Tuning the mean nearest-neighbour distance of AuGe2SbTe5 (P3m1) by biaxial strain in the (0001) plane

For AuGe2SbTe5 (P3m1), the question was at which biaxial strain in the (0001) plane its mean nearest-neighbour distance would equal 2.945 Å, to within 0.002 Å. Runs with PET-OMat-S in UPET 0.3.1 were made to answer it. Runs were possible at -2, -1, 0, +1 and +2 % and at no intermediate or further settings.

The first run, at 0 %, gave 2.948 Å. The value so far was too high. Since stretching a crystal usually moves its atoms apart, the next run used -1 %, which gave 2.940 Å. Although the target of 2.945 Å fell between the results for the neighbouring settings -1 % and 0 %, both missed it by more than the tolerance. The best of them was 0 %, which gave 2.948 Å. A linear estimate put the target at about -0.4 %.